We look for the biaxial strain in the (100) plane that brings the density of NaMnP (P4/nmm) to 3.55 g/cm³, to within 0.01 g/cm³, with SevenNet-0 calculations run in SevenNet 0.13.0. No setting other than -1.5, -1, -0.5 and 0 % can be run.

Starting point: 0 %, giving 3.53 g/cm³. The current result is too low. Because stretching a crystal usually lowers its density, the step goes to -0.5 %. It gives 3.56 g/cm³. That meets the target 3.55 g/cm³ within the tolerance. Search complete after two runs. Between the runs, interpolation gives about -0.333 % for a value of exactly 3.55 g/cm³.